Searching among crystals of space group R3m for a crystal with a chosen shear modulus

This search looks among 8 crystals of space group R3m for a shear modulus of 46.4 GPa within 0.8 GPa. Each candidate is calculated in turn with r2SCAN+rVV10 in the unnamed plane-wave code.

Earlier calculations already provide mean nearest-neighbour distance for all candidates, summarised in this table.

```
candidate  mean nearest-neighbour distance (Å)
AlGaSbAs                                 2.503
ReTeS                                    2.494
MoTeS                                    2.522
Sb2Te2S                                  2.901
BP                                       1.849
AlInBiP                                  2.504
GaInAs2                                  2.492
Mo2TeSeS2                                2.485
```

For crystals of space group R3m, earlier results indicate that shear modulus mostly falls where mean nearest-neighbour distance is larger. The search uses this to pick candidates.

Starting with ReTeS, the calculation gives 19.5 GPa.

Since the result is too low, BP is chosen next for its smaller mean nearest-neighbour distance of 1.849 Å, and it gives 46.5 GPa.

This crystal is the one that was looked for, and the search ends here.